## Finding the pressure that gives Ta3Ni2Si (Fd-3m) the wanted mean nearest-neighbour distance

I am looking for the pressure at which the mean nearest-neighbour distance of Ta3Ni2Si (Fd-3m) comes to 2.544 Å (within 0.002 Å), using MACE-MPA-0 in MACE 0.3.16. I have set up calculations at 0, 2.5, 5, 7.5 and 10 GPa only. Settings between these values are not possible.

At 7.5 GPa I get 2.518 Å. The value so far was too low. Since pressure usually brings the atoms closer together, I moved to 5 GPa, on the side this points to, and obtained 2.526 Å. The linear estimate from the last two runs is about -0.6 GPa. At 0 GPa, the nearest setting I can use, the result is 2.544 Å. This meets the target within the tolerance, so I concluded the search after three runs.